Finding a crystal with a given maximum atomic spin moment among crystals of space group Pmm2 that contain gold

Which of 9 crystals of space group Pmm2 that contain gold has a maximum atomic spin moment of 1.847 μB, within 0.070 μB? We calculate the maximum atomic spin moment one candidate at a time with PBE in VASP.

Known values of the density of states near the Fermi level, taken from earlier calculations, are given for all candidates in the table.

```
candidate  DOS within 0.2 eV of the Fermi level (states/eV per atom)
ZnFeNiAu                                                         0.9
CoAgAu2                                                          1.0
CuAuPtRu                                                         1.1
CoCuAuPt                                                         0.9
MnFe2Au                                                          0.9
MnAuIr2                                                          1.0
CoAg2Au                                                          1.0
MnNi2Au                                                          0.9
MnCo2Au                                                          0.9
```

Among crystals of space group Pmm2 that contain gold, a higher density of states near the Fermi level has mostly gone with a smaller maximum atomic spin moment in earlier results, and the search uses this as a guide. Starting from MnCo2Au, the calculated maximum atomic spin moment is 3.456 μB. The value lies above the target. Next is CoAgAu2, whose density of states near the Fermi level of 1.0 states/eV per atom is higher, and it gives 1.833 μB. Here the search ends, since this is the crystal that was looked for.